## Pressure required for a given minimum optical phonon frequency of LaC2 (I4/mmm)

For LaC2 (I4/mmm), the pressure is sought at which the minimum optical phonon frequency equals 283.3 cm⁻¹ within 2.0 cm⁻¹. All runs use PBE in VASP 6.6.1. Runs exist for 0, 2, 4, 6 and 8 GPa only.

The search begins at 8 GPa, with a result of 311.5 cm⁻¹. Too high a value at the very first setting, which lies at one end of the range, leaves settings on one side only. Of these, 4 GPa is tried next and gives 293.4 cm⁻¹.

On a straight line through the previous two results the target falls at about 1.8 GPa. Running at 2 GPa, the nearest setting, gives 283.2 cm⁻¹. That result meets the target of 283.3 cm⁻¹ within the tolerance, so no further runs are needed.